# Worked example: searching crystals of space group I4/mcm for a target minimum direct gap

We are looking for a minimum direct gap of 1.2 eV, within 0.1 eV, among 9 crystals of space group I4/mcm. The minimum direct gap is calculated for one crystal at a time, with mBJ in VASP. A relaxation with r2SCAN provided the crystal structures for these calculations.

The candidates and their known mean atomic mass are as follows.

\begin{tabular}{lr}
\hline
candidate & mean atomic mass (u) \\
\hline
Tl3SeO4F & 86.12 \\
CaTiO3 & 27.19 \\
InTlTe2 & 143.60 \\
SrHfO3 & 62.82 \\
GaInSe2 & 85.62 \\
InTlS2 & 95.83 \\
SrSnO3 & 50.87 \\
InTlSe2 & 119.29 \\
TlSe & 141.68 \\
\hline
\end{tabular}

Earlier results for crystals of space group I4/mcm show that those with a higher mean atomic mass mostly have a smaller minimum direct gap. We use this to guide the choice.

As a first try we take InTlS2. The calculated minimum direct gap is 1.7 eV. That's above the target. Next is InTlSe2, whose mean atomic mass is higher at 119.29 u, and it gives 1.4 eV. A linear estimate from the last two results suggests a mean atomic mass of roughly 134.93 u. We take TlSe, whose mean atomic mass of 141.68 u is nearest, and get 1.2 eV. That matches the target of 1.2 eV, so the search ends with this crystal.